Using VASP 6.6.1 with PBEsol, I searched for the pressure at which the volume per atom of MgNi3C (Pm-3m) comes to 10.443 Å³, within 0.030 Å³. Calculations were possible at 0, 3, 6 and 12 GPa, and at no other settings.

Starting at 0 GPa gives 10.748 Å³. The value so far is too high. Since pressure lowers the volume per atom, the next run goes to 6 GPa, which gives 10.438 Å³. Close enough to the target of 10.443 Å³. Done after two runs.